**Share of Y replaced by Pb required for a target entropy at 298 K in YS (rock salt)**

The target is an entropy at 298 K of 42.4 J/(K·mol of atoms) for YS (rock salt), within 0.8 J/(K·mol of atoms), and the setting to be found is the share of Y replaced by Pb. All runs use PET-OMAD-S in UPET. Runs are possible at 0, 50, 75 and 100 % and at no other setting.

Starting at 50 %, the calculation gives 37.8 J/(K·mol of atoms). The result is too low. To see which way to move, a second run is made at 75 %, giving 41.9 J/(K·mol of atoms). This is within the tolerance, so the search ends here after two runs.